### Crystals that contain silver: screening by Grüneisen parameter

This section searches 11 crystals that contain silver for one whose Grüneisen parameter is 2.56, within 0.04. Each candidate is calculated separately with PBEsol in VASP.

For each candidate, the formation energy has been determined in earlier calculations:

```
candidate	structure	formation energy (eV/atom)
Ag3Pb	Cu3Au type	0.0890
AgAu	P4/mmm	-0.0649
ZrZnAg2	Heusler	-0.1209
AlCuAg	P3m1	-0.0325
Al2CuAg	R3m	-0.0401
Li3Ag	Cu3Au type	-0.1163
MgAgSn	half-Heusler	-0.2016
SrAgO2	P4/mmm	-1.5845
TiAg	P4/nmm	-0.0805
AlAg	R-3m	-0.0723
AgPt	P4/mmm	0.0580
```

Previous results for crystals that contain silver show formation energy and Grüneisen parameter rising together in most cases, those with a higher formation energy having a larger Grüneisen parameter. This was used to direct the search.

1. The first calculation, for AlCuAg, yields a Grüneisen parameter of 2.37.
2. The value falls short of the target. The next candidate therefore has a higher formation energy: Ag3Pb, at 0.0890 eV/atom, which gives 2.97.
3. Since the result is too high, AgPt is chosen next for its lower formation energy of 0.0580 eV/atom. Its calculated value is 2.57.

This crystal is therefore the one sought.